Sought among 11 sheets that contain tungsten: an electron affinity of 5.615 eV, within 0.090 eV. Candidates are calculated one at a time with HSE06@PBE in GPAW. Structures were relaxed beforehand with rev-vdW-DF2. Below are the band gaps of all candidates, as calculated earlier.

```
candidate	form	band gap (eV)
WCl2O2	2 layers	3.3
WMoTe2Se2	2 layers	1.5
WTe2	turned 180°, Te over W	1.3
WSe2	5 layers	1.5
WMoTe4	3 layers	1.3
WTeSe	4 layers	1.2
WS2	4 layers	1.6
WMoTe3Se	2 layers	1.4
WMoBr4O4	2 layers	2.2
WMoSe4	single layer	2.0
WBr2O2	single layer	1.9
```

Earlier results for sheets that contain tungsten show that a larger band gap mostly goes with a larger electron affinity. This guides the choice of candidates. WMoSe4 first. Its electron affinity comes out as 3.321 eV. Below the target, so a larger band gap is tried next. WCl2O2, at 3.3 eV, gives 5.674 eV. Match found after two runs: this crystal meets 5.615 eV within tolerance.